Crystals of three elements screened for a target maximum zone-centre phonon frequency without LO shift

The aim is to identify, among 13 crystals of three elements, one whose maximum zone-centre phonon frequency without LO shift equals 666 cm⁻¹ within 20 cm⁻¹. Each candidate is calculated separately in VASP using LDA.

Earlier calculations provide the mean nearest-neighbour distance for every candidate, as given in the following table.

```
candidate     structure  mean nearest-neighbour distance (Å)
MnCo2Ge         Heusler                               2.4283
TiMoSi2            Pmmm                               2.5356
SrHfN2             R-3m                               2.3152
MgHfO3             P4mm                               1.9977
AlB3P4            P-43m                               2.0397
Zr2CN            P4/mmm                               2.2938
FeNiS4             P2/m                               2.1842
InPS4               I-4                               2.1169
Th2SeN2          I4/mmm                               2.5221
B6Sb5N             P3m1                               2.0872
CdAgSb     half-Heusler                               2.8086
ZrHfO4             Pmmn                               2.0631
Hg4Te3Se          P-43m                               2.7138
```

Earlier results for crystals of three elements show that those with a larger mean nearest-neighbour distance mostly have a lower maximum zone-centre phonon frequency without LO shift. This trend guides the choice of the next candidate. The search begins with Th2SeN2, for which the calculated maximum zone-centre phonon frequency without LO shift is 580 cm⁻¹. This lies below the target. With its smaller mean nearest-neighbour distance of 2.4283 Å, MnCo2Ge is calculated next and gives 280 cm⁻¹. The calculation for MnCo2Ge does not follow the rule of thumb, as the result moves away from the target. Other factors besides the mean nearest-neighbour distance therefore play a part, and further candidates are examined. With the value too low, MgHfO3 is chosen next for its smaller mean nearest-neighbour distance of 1.9977 Å. The calculation returns 675 cm⁻¹. This lies within the tolerance around the target of 666 cm⁻¹, so this crystal is the one sought. The search required three runs.